Search over strain along [0001] under uniaxial stress for a target volume per atom of MgZnGe2O6 (R3)

I wanted to find the strain along [0001] under uniaxial stress at which the volume per atom of MgZnGe2O6 (R3) reaches 10.275 Å³, within 0.008 Å³, using SevenNet-0 calculations in SevenNet 0.13.0. Calculations can be carried out at -0.8, 0, +0.8 and +1.6 % and at no other setting.

At 0 %, the first result was 10.220 Å³. The last value was too low. Because stretching a crystal usually gives it more volume, I chose +0.8 % for the next run, and it gave 10.271 Å³. The result lies within the tolerance of the target, so no further runs are needed.